The question is which of 12 crystals of space group P3_121 has a band gap of 7.299 eV, within 0.200 eV. The band gap is calculated with LDA in VASP, for one candidate at a time.

The table below lists the volume per atom of each candidate. These values come from earlier calculations.

<table>
<tr><th>candidate</th><th>volume per atom (Å³)</th></tr>
<tr><td>SnO2</td><td>14.7</td></tr>
<tr><td>Se</td><td>23.0</td></tr>
<tr><td>HfO2</td><td>23.8</td></tr>
<tr><td>BPO4</td><td>9.4</td></tr>
<tr><td>SiO2</td><td>12.3</td></tr>
<tr><td>GaPO4</td><td>12.3</td></tr>
<tr><td>TaGaO4</td><td>16.9</td></tr>
<tr><td>Te</td><td>31.4</td></tr>
<tr><td>AlPO4</td><td>12.5</td></tr>
<tr><td>TiO2</td><td>19.3</td></tr>
<tr><td>GaNO4</td><td>9.6</td></tr>
<tr><td>GaAsO4</td><td>13.0</td></tr>
</table>

For crystals of space group P3_121, a larger volume per atom mostly goes with a smaller band gap. The search uses this as a guide.

First, GaAsO4 is calculated. The result is 3.257 eV. This falls short of the target. The next crystal, BPO4, has a smaller volume per atom of 9.4 Å³. Its result is 7.237 eV. This crystal is the one sought. The search took two runs.